### Target volume per atom for PdRuGe2 (Pmn2_1): search over biaxial strain in the (100) plane

For PdRuGe2 (Pmn2_1), the biaxial strain in the (100) plane giving a volume per atom of 15.613 Å³ within 0.020 Å³ is located by calculations with PET-OMat-S in UPET 0.3.1. Calculations are available only at the following settings: -1.5, -0.75, 0, +0.75 and +1.5 %.

Starting at +1.5 %, the calculation returns 15.853 Å³. It is known that stretching a crystal usually gives it more volume. As the value was too high, the search moved to +0.75 %, and the result was 15.772 Å³. A straight line through the last two runs reaches the target at about -0.72 %. The nearest available setting is -0.75 %, which gives 15.614 Å³. This meets the target within the tolerance. In total, three runs were needed.